One candidate at a time, the volume per atom of 12 crystals of space group R32 is calculated with rigid-ion Morse in LAMMPS until one comes to 9.8 Å³ within 0.2 Å³. The candidates are listed below with their mean atomic mass, which is already known.

| candidate | mean atomic mass (u) |
|---|---|
| SrSc2SnO6 | 39 |
| SiO2 | 20 |
| AlFeO3 | 26 |
| MgSiO3 | 20 |
| SrZrAl2O6 | 33 |
| SrGeO3 | 42 |
| CaZrAl2O6 | 28 |
| MgSnO3 | 38 |
| BaSc2SnO6 | 44 |
| MgZrAl2O6 | 27 |
| BaZrAl2O6 | 38 |
| BaSc2ZrO6 | 41 |

Earlier results for crystals of space group R32 show that those with a higher mean atomic mass mostly have a larger volume per atom, which guides the choice. A first calculation, for MgSnO3, gives 11.4 Å³. Too high, so the search moves to a lower mean atomic mass and takes SrZrAl2O6, with 33 u. The result is 10.4 Å³. A straight line through the last two results puts the target at a mean atomic mass of about 30 u. Of those left, CaZrAl2O6 comes nearest (28 u) and gives 9.9 Å³. The search ends with this crystal, which meets the target after three runs.